At which pressure does the minimum direct gap of GaN (wurtzite) reach 2.121 eV, within 0.010 eV? WC calculations in FLEUR MaX-R8.1 answer this. Before these calculations, all structures had been relaxed with PBEsol. The answer is limited to the computed settings, which are 0, 2.5, 5 and 7.5 GPa.

First run: 0 GPa, giving 1.875 eV.
Because the first run, at the end of the range, gave too low a value, all remaining candidates lie on one side. The next is 5 GPa, with a result of 2.042 eV.
By linear estimate from the last two runs, the target lies near 7.4 GPa. The run at 7.5 GPa, the closest setting available, gives 2.119 eV.
This is within the tolerance of the target, and the search ends after three runs.